The task is to find, among 14 crystals of two elements, one with a Debye temperature of 559 K ± 20 K. The candidates are calculated one after another with r2SCAN+rVV10 in VASP.

The following table gives the known mean atomic mass of every candidate.

```
candidate,structure,mean atomic mass (u)
RbH,rock salt,43.2
ScS,NiAs type,38.5
Al2Ru,antifluorite,51.7
ZrNi3,Cu3Au type,66.8
RbAu,CsCl type,141.2
InAs,Pa-3,94.9
Si7Pb,I-42m,50.5
Tl2Te5,I4/m,149.5
Nb3Au,Pm-3n,118.9
BN,zinc blende,12.4
NbIr3,Cu3Au type,167.4
Si5Ge3,P-43m,44.8
TiNi3,Cu3Au type,56.0
CdF2,fluorite,50.1
```

For crystals of two elements, earlier results suggest that a higher mean atomic mass usually comes with a lower Debye temperature, so the choice follows that trend. The search begins with BN, and the result is 1939 K. The result is above the target. The next candidate should have a higher mean atomic mass, and NbIr3 (mean atomic mass 167.4 u) gives 462 K. The last two points, taken on a straight line, give about 157.2 u as the mean atomic mass for the target. The nearest remaining crystal is Tl2Te5, at 149.5 u, and it yields 143 K. Against the rule of thumb, Tl2Te5 lies further from the target than the previous candidate. Factors other than the mean atomic mass also play a part. The search continues. A candidate with a lower mean atomic mass should bring the value up. The next one is InAs, whose mean atomic mass is 94.9 u, and it gives 254 K. Since the value falls short of the target, we turn to a crystal with a lower mean atomic mass, ZrNi3 (66.8 u). Its result is 400 K. A straight line through the last two results puts the target at a mean atomic mass of about 36.2 u. Of the remaining candidates, ScS comes nearest (38.5 u) and gives 561 K. Its result lies within the tolerance, so this is the crystal that was looked for.